Which of the films that contain gallium has the ionisation energy we need

To find which of 12 films that contain gallium has an ionisation energy within 0.050 eV of 4.931 eV, I calculated the candidates in turn with RPBE, using SIESTA. All structures had been relaxed with PBE first, and I used them as they were.

Here is the band gap for each candidate, taken from earlier calculations:

```
candidate	crystal structure	film	band gap (eV)
Ga2In3As2P3(100)	Imm2	8.3 Å	1.25
Ga2InAs3(100)	I-4m2	10.4 Å	0.88
AlGaPN(11-20)	P3m1	8.9 Å	0.70
GaInN2(110)	I-42d	3.4 Å	1.61
Ga3As2N(100)	I-4m2	3.8 Å	0.35
Ga2O3(100)	C2/m	18.2 Å	2.05
AlGaS3(100)	C2/m	7.6 Å	1.35
GaCuSe2(110)	I-42d	4.0 Å	2.02
GaCuTeSe(010)	Cc	8.3 Å	1.22
LaGaO3(11-20)	R-3c	8.4 Å	2.68
GaAlP2(11-20)	R3m	5.8 Å	0.55
GaAs(10-10)	wurtzite	10.6 Å	1.08
```

For films that contain gallium, previous results suggest that a larger band gap tends to mean a higher ionisation energy, and I picked candidates accordingly.

First up was Ga2O3(100), at 6.862 eV.

That was too high. I tried Ga3As2N(100) next, with a band gap of 0.35 eV, which is smaller, and found 4.486 eV.

A linear estimate from the two latest results gives a band gap near 0.67 eV. I picked AlGaPN(11-20), whose band gap of 0.70 eV is closest, and found 4.937 eV.

So this is the crystal I was looking for, and I stopped after three runs.